Finding the strain along [11-20] under uniaxial stress that gives In4Te2SeS (P3m1) the wanted transverse strain

We want to find the strain along [11-20] under uniaxial stress at which In4Te2SeS (P3m1) has a transverse strain of 0.138 %, give or take 0.030 %. To find it, we run PBE+D3(BJ) in the unnamed plane-wave code. Runs exist for -1, -0.5, +0.5 and +1 %. Those are the only settings we can pick from.

We start at +0.5 % and get -0.153 %. The value so far is too low. We know that a crystal that is stretched in one direction usually shrinks across it, so the next setting should lie on the side that corrects this. That points to -1 %, which gives 0.296 %. Using a straight line through the two latest runs, we'd expect the target at about -0.47 %. We run the nearest setting, -0.5 %, and get 0.149 %. That meets the target of 0.138 % within the tolerance. The search took three runs in total.